We search 11 crystals that contain antimony for a density of 9.302 g/cm³, within 0.070 g/cm³, using PBEsol+D3(BJ) calculations in VASP 6.6.1, one candidate after another.

Below, the known mean atomic mass of each candidate is listed:

\begin{tabular}{lrr}
\hline
candidate & structure & mean atomic mass (u) \\
\hline
Mg3Sb2 & P-3m1 & 63.29 \\
YSb & rock salt & 105.33 \\
Ga3Sb & I4/mmm & 82.73 \\
Ge2Sb2Te5 & P-3m1 & 114.09 \\
GaSb3 & Fm-3m & 108.75 \\
GaSb & I-4m2 & 95.74 \\
PbSb & rock salt & 164.48 \\
In3Sb & P4/mmm & 116.55 \\
In3Sb & Cu3Au type & 116.55 \\
InSb3 & Fm-3m & 120.03 \\
InSb3 & Cu3Au type & 120.03 \\
\hline
\end{tabular}

To pick the next candidate, we use a trend seen in earlier results for crystals that contain antimony: a higher mean atomic mass mostly comes with a higher density.

First, In3Sb (Cu3Au type) is calculated, giving 7.749 g/cm³. With the value below the target, PbSb is chosen for its higher mean atomic mass of 164.48 u. It yields 9.338 g/cm³. Here the search ends, since this is the crystal we wanted.